For 13 crystals that contain chlorine I look for a density of 4.29 g/cm³, allowing 0.10 g/cm³. The density is calculated in the unnamed code with r2SCAN, one candidate after another.

The table below gives the known mean atomic mass of all candidates.

| candidate | structure | mean atomic mass (u) |
|---|---|---|
| Cs2WBr3Cl3 | R-3m | 88 |
| NiCl | rock salt | 47 |
| BaCl2 | P-62m | 69 |
| Ag2BrCl | P4/mmm | 83 |
| Li2BrCl | P4/mmm | 32 |
| KClO3 | P2_1/m | 25 |
| CuAgCl2 | P3m1 | 61 |
| SrNiCl6 | R-3m | 45 |
| K2BrCl | P4/mmm | 48 |
| Rb3Cr2Cl9 | P6_3/mmc | 49 |
| Ba5Br8Cl2 | P4/n | 93 |
| K2Na2Cl2O | I4/mmm | 30 |
| CuCl | zinc blende | 49 |

Among crystals that contain chlorine, a higher mean atomic mass has mostly gone with a higher density in earlier results. I let this guide which candidate to try.

1. For Ag2BrCl, the first candidate, the result is 6.03 g/cm³.
2. That is too high, so I turn to a crystal with a lower mean atomic mass: CuCl, whose mean atomic mass is 49 u. It gives 4.28 g/cm³.

The search is complete after two runs, since this is the crystal sought.